The question is at which biaxial strain in the (001) plane the density of Cu3Ag (Cu3Au type) reaches 9.68 g/cm³, within 0.01 g/cm³. Calculations with TPSS in VASP 6.6.1 answer it. Only the settings -2, -1, 0, +1 and +2 % are available for runs.

The first run is made at +1 %. It gives 9.56 g/cm³. The last result was too low. It follows from physics that stretching a crystal usually lowers its density. The search accordingly proceeds to 0 %. The run gives 9.61 g/cm³. By a straight line through the last two points, the target lies near −1.4 %. −1 % is the nearest setting available. It yields 9.68 g/cm³. The tolerance is met. The search concludes with three runs in total.